At what strain along [001] under uniaxial stress does MgZnSe2 (Cm) have a volume per atom of 25.39 Å³, within 0.02 Å³? PET-OMat-S runs in UPET 0.3.1 are used to find out. The available settings are -2.4, -1.2, 0, +1.2 and +2.4 %, and nothing in between can be run.

Run one: +2.4 %, giving 25.51 Å³.

Because stretching a crystal usually gives it more volume, a value that is too high calls for a move toward +1.2 %. There the result is 25.40 Å³. Here the search ends, since the result is within the tolerance.